Finding a target elastic constant C11 among crystals of space group I-4m2

The aim was to find which of 12 crystals of space group I-4m2 had an elastic constant C11 of 81 GPa, within 10 GPa. The elastic constant C11 was calculated for one candidate at a time with SevenNet-l3i5+D3(BJ) in SevenNet. For each candidate, the mean nearest-neighbour distance from earlier calculations is given here.

```
candidate   mean nearest-neighbour distance (Å)
Mg7Se2S5                                   2.46
Zn5TeSe2S2                                 2.42
ScTaO4                                     2.00
ZrHfGe2O8                                  1.82
HfSi2SnO8                                  1.71
Hf2SiSnO8                                  1.85
NbInSiGeO8                                 1.77
Hf2SiGeO8                                  1.76
ZrHfSiGeO8                                 1.77
Ti2SiGeO8                                  1.74
Zr2SiGeO8                                  1.77
Mg2CdHg2S5                                 2.49
```

The choice of the next candidate was guided by earlier results for crystals of space group I-4m2: in these, a larger mean nearest-neighbour distance was mostly found together with a lower elastic constant C11.

The first candidate was Hf2SiSnO8, with an elastic constant C11 of 346 GPa.

Since the value was too high, Mg7Se2S5 was calculated next, as its mean nearest-neighbour distance of 2.46 Å was larger. The result was 85 GPa.

With this, the crystal matching 81 GPa had been found, after two runs.